## Pressure needed for a given shortest interatomic distance in TiTe2 (CdI2 type)

Goal: find the pressure at which the shortest interatomic distance of TiTe2 (CdI2 type) reaches 2.674 Å, within 0.006 Å. Calculations with PBE+D3(BJ) in the unnamed plane-wave code. Runs are possible only at -2, -1, 0, 0.3, 0.7, 1.5, 3, 5, 7, 7.5, 10, 15, 30, 50 and 100 GPa.

The first calculation, at 50 GPa, returns 2.529 Å. As pressure usually brings the atoms closer together, a value that is too low calls for a step toward 10 GPa. That run gives 2.675 Å. The target is met within tolerance after two runs. No further runs. Interpolated setting for exactly 2.674 Å: about 10.274 GPa.